The target is a reflectance at 589 nm of 49.70 % ± 0.07 % for FeSi (P2_13). The biaxial strain in the (110) plane is varied and each setting is evaluated with mBJ in VASP 6.6.1. Structural relaxation was performed with HSE06 before the property calculations. Calculations are available only at the following settings: -4.5, -3, -1.5 and 0 %.

The first run, at 0 %, gives 51.05 %. With the first result, obtained at the end of the range, exceeding the target, the remaining candidates all lie on one side. -3 % follows and yields 50.52 %. The last step moved toward the target but not far enough. The next run, at -4.5 %, gives 49.74 %. This meets the target of 49.70 % within tolerance, and the search stops.